At what biaxial strain in the (110) plane does the density of CoPt3 (Cu3Au type) reach 18.457 g/cm³, to within 0.030 g/cm³? We answer this with PET-OMat-S calculations in UPET 0.3.1. Since calculations could be done at -1, 0, +1 and +2 % only, the question must be answered among these values.

Starting at 0 %, we find 18.278 g/cm³. The value so far is too low. Since stretching a crystal usually lowers its density, the next setting to try is −1 %, which gives 18.464 g/cm³. The result is therefore acceptable and no further runs are needed. For the record, interpolating between the runs gives about −0.96 % as the setting for exactly 18.457 g/cm³.